### Finding the biaxial strain in the (0001) plane at which ZrHfTiN3 (P3m1) reaches a chosen density

The aim here is to find the biaxial strain in the (0001) plane at which the density of ZrHfTiN3 (P3m1) reaches 9.019 g/cm³, within 0.030 g/cm³. This is done with calculations using PBEsol in VASP. No settings other than -3, -1.5, 0, +1.5 and +3 % can be used in the calculations.

A first run is made at 0 %, and it gives 9.176 g/cm³. At this stage the value is too high. Since stretching a crystal usually lowers its density, the search moved to +1.5 %, and the calculation there gave 9.018 g/cm³. Since this lies within the tolerance, no further runs are needed.